The question is at which strain along [010] under uniaxial stress the minimum direct gap of Nb2MoO8 (Cmm2) reaches 11.05 eV, within 0.02 eV. I approached it with Hartree-Fock calculations in VASP 6.6.1. Structural relaxation was carried out separately, with HSE06, prior to these calculations. No settings other than -3.6, -2.4, -1.2 and 0 % can be used for the runs.

At 0 %, the calculation gives 10.92 eV. Since the starting point was an extreme setting and the result was too low, the search can only move in one direction. The next candidate is -1.2 %, and it yields 11.02 eV. The last step went the right way but not far enough, so the next run was at -3.6 %, further on. It gave 11.17 eV. The results at -3.6 % and -1.2 % are on either side of the target. A run at -2.4 %, in between, gave 11.10 eV. Between -2.4 % and -1.2 %, two adjacent settings, the result passes the target of 11.05 eV, but neither lies within the tolerance. The search therefore concludes without a match. The nearest result is that of -1.2 %, at 11.02 eV, and a straight line between the two results suggests the target would be reached at approximately -1.7 %.